**Setting the density of Sr2ZnMoO6 (Fm-3m) by strain along [001] under uniaxial stress**

At which strain along [001] under uniaxial stress does the density of Sr2ZnMoO6 (Fm-3m) reach 6.026 g/cm³, within 0.004 g/cm³? LDA calculations in VASP 6.6.1 answer this. Only the settings -2, -1, 0, +1 and +2 % can be computed.

At 0 %, the first run yields 5.984 g/cm³.

The current value is too low, and stretching a crystal usually lowers its density. This points to -2 % as the next setting. It gives 6.025 g/cm³.

This is within the tolerance, so the search ends.